### Which of the crystals of three elements has the wanted minimum direct gap

Among 12 crystals of three elements, we looked for one with a minimum direct gap of 1.142 eV, within 0.040 eV. The minimum direct gap was calculated with revPBE in GPAW, candidate by candidate. A prior relaxation with rev-vdW-DF2 supplied the crystal structures.

We already had the mean atomic mass of all candidates. Here it is.

```
candidate  structure  mean atomic mass (u)
MoTeSe         P-6m2                100.84
In2PI          P-6m2                 96.88
Ge2Sb2Te5      P-3m1                114.09
Ge2SeS        P2_1/m                 64.07
WMoTe4         P-3m1                131.70
Sc2Ge2Te5      P-3m1                 97.02
ZnGeO2        Cmc2_1                 42.50
WMoTe4         P-6m2                131.70
Sc2Ge2S5       P-3m1                 43.94
HfPtS4          P2/m                 83.64
Sn8Se7S           Pm                 95.91
ZnSn3O4         P4mm                 60.69
```

Among crystals of three elements, a higher mean atomic mass had mostly gone with a smaller minimum direct gap in earlier results. We used this to choose.

We started with Sc2Ge2Te5. It gave 0.770 eV. The value fell short, so we moved to a lower mean atomic mass. Ge2SeS, at 64.07 u, gave 1.135 eV. That was within the tolerance, so this crystal was the one sought. No more crystals were tried.